Goal: find the thickness of a film with (110) faces that gives InP (zinc blende) an ionisation energy of 5.809 eV, to within 0.010 eV. Method: HSE06@PBE in GPAW. The crystal structures were relaxed beforehand with PBE. Runs are possible only at 4.2, 8.4, 12.6 and 16.8 Å.

Starting at 16.8 Å gives 5.561 eV. As the first run was made at an end of the range and fell short, there is just one direction left to explore. Trying 12.6 Å gives 5.579 eV. The last step went the right way, but not far enough. So we go further, to 8.4 Å. This gives 5.629 eV. The direction is right, so we keep going. At 4.2 Å, the result is 5.804 eV. The result lies within the tolerance, so the search is over.

For reference, the full list of runs follows. They are in the order they were done.

```
thickness (Å)  ionisation energy (eV)
16.8                            5.561
12.6                            5.579
8.4                             5.629
4.2                             5.804
```